Among 12 films with (010) faces, one is sought with an ionisation energy of 5.132 eV, within 0.080 eV. Since each ionisation energy must be calculated with LAK in VASP, the candidates are taken one by one. All structures were first relaxed with PBE, and the calculations were then performed on them. Values of the band gap from earlier calculations are available for all candidates and are listed below.

| candidate | crystal structure | film | band gap (eV) |
|---|---|---|---|
| Al2InP3(010) | – | 12 Å, P at the surface | 1.720 |
| MgSn2O3(010) | P2_1/m | 4.0 Å | 2.826 |
| CuAgS(010) | Cmcm | 13.7 Å | 0.728 |
| Al3Ga3Bi2SbAs3(010) | Cm | 19.2 Å | 0.606 |
| LuSc2N3(010) | Immm | 9.2 Å | 0.644 |
| AlGaInP3(010) | Cm | 4.0 Å | 2.476 |
| Ta2O5(010) | Cmmm | 19.7 Å | 1.528 |
| Ge3TeSeS(010) | Cm | 4.0 Å | 1.275 |
| YScInN3(010) | – | 7 Å, Y at the surface | 1.732 |
| Si2GeN4(010) | P2_1/m | 7.5 Å | 1.332 |
| ZrHfO4(010) | P2_1/m | 7.2 Å | 4.148 |
| Al2GaAs2P(010) | Imm2 | 6.0 Å | 0.957 |

In earlier results for films with (010) faces, the band gap and the ionisation energy mostly rise together: a larger band gap goes with a higher ionisation energy. This is used to select the next candidate. The calculation for ZrHfO4(010), the first candidate, yields 6.328 eV. The result exceeds the target. The next candidate therefore has a smaller band gap: MgSn2O3(010) (2.826 eV), which gives 5.082 eV. With this value the target of 5.132 eV is met within the tolerance, and this crystal is taken as the one sought.